Which biaxial strain in the (10-10) plane gives NiTe2 (CdI2 type) the in-plane stress we want

Here's the question. At what biaxial strain in the (10-10) plane does the in-plane stress of NiTe2 (CdI2 type) reach 0.8 GPa, within 0.2 GPa? We answer it with LDA calculations in SIESTA. We can't pick any setting we like. We can run at -1.5, -0.75, +0.75 and +1.5 %, and only there.

Let's begin at -0.75 %. We get -0.9 GPa. Right now we are too low. Here is the physics: more stretching needs more tensile stress. That points to +1.5 %. The result is 1.6 GPa. Draw a straight line through the last two runs. It hits the target at about +0.78 %. The nearest setting we can use is +0.75 %. There we get 0.9 GPa. Close enough to 0.8 GPa. We can stop.